This part of the work searches over shear strain between [001] and [010] for AlGaO3 (Cm) until its effective hole mass matches 3.28 mₑ to within 0.02 mₑ, using LDA calculations in CP2K 2026.2. The crystal structures were relaxed beforehand with PBE. We can carry out the calculations at 0, +1.2, +2.4 and +3.6 %, and at no other settings.

Starting from 0 %, we get 3.64 mₑ.
A value that is too high from the very end of the range narrows things down to one side. Our next run therefore used +2.4 %, and it returned 3.27 mₑ.
This meets the target of 3.28 mₑ within the tolerance, and the search is finished.